**Finding a crystal with a chosen density among crystals that contain silicon**

Target: a density of 9.65 g/cm³, within 0.30 g/cm³. Candidates: 12 crystals that contain silicon. I calculate them one by one with PBE, in GPAW.

The table gives the known mean atomic mass of every candidate.

```
candidate     structure  mean atomic mass (u)
MnNiRhSi          F-43m                    61
Si4GePbN8           R3m                    36
CoWSi2           P4/mmm                    75
PdPtSi2          P2_1/m                    89
NiPt7Si7Ge           Pm                   106
CoPdSi4            R-3m                    46
Si2SnSe6             C2                    72
CoNi3Si4             R3                    43
CoPt3Si4           I4mm                    95
CaNi2Si2         I4/mmm                    43
CoPtSi4          P4/mmm                    61
ZrSi4Ge4SnC2       Pmm2                    53
```

Earlier results for crystals that contain silicon show that those with a higher mean atomic mass mostly have a higher density. I use this to choose candidates. The first calculation, for Si4GePbN8, gives 6.01 g/cm³. That is below the target. Next is Si2SnSe6, with a higher mean atomic mass of 72 u. Result: 4.15 g/cm³. Si2SnSe6 went the wrong way, contrary to the rule of thumb. The mean atomic mass does not decide everything. The search goes on. Since the result falls short of the target, I choose NiPt7Si7Ge, with a higher mean atomic mass of 106 u. It yields 11.53 g/cm³. Linear estimate: the target lies near a mean atomic mass of 97 u. The closest remaining candidate is CoPt3Si4 (95 u), which gives 11.21 g/cm³. The result is above the target, so the next pick has a lower mean atomic mass. That is CoWSi2, with 75 u, and it gives 9.80 g/cm³. This is the crystal I was looking for.